Screening crystals of space group Pm that contain copper for a given Debye temperature

Among 8 crystals of space group Pm that contain copper, one with a Debye temperature of 345.4 K within 4.0 K is sought. Each candidate is calculated separately using EAM in LAMMPS. For each candidate, the mean nearest-neighbour distance is already known from earlier calculations and is shown in the table.

```
candidate,mean nearest-neighbour distance (Å)
Al2Ni2Cu3Ag3,2.63
AlNiCu2Ag,2.60
Co3NiCu4,2.50
Al2Ni2CuAg5,2.69
AlCu2Ag,2.69
Cu3AgPt2,2.62
Al2Co3Ni2Cu3,2.51
CoCuAu2Pd2,2.66
```

The choice was guided by earlier results for crystals of space group Pm that contain copper, in which a larger mean nearest-neighbour distance mostly comes with a lower Debye temperature. The first candidate is Al2Ni2Cu3Ag3, with a Debye temperature of 265.8 K. Because the result is too low, Al2Co3Ni2Cu3 is calculated next, as its mean nearest-neighbour distance of 2.51 Å is smaller. It gives 345.2 K. Since the result agrees with 345.4 K, this crystal is the one that was looked for.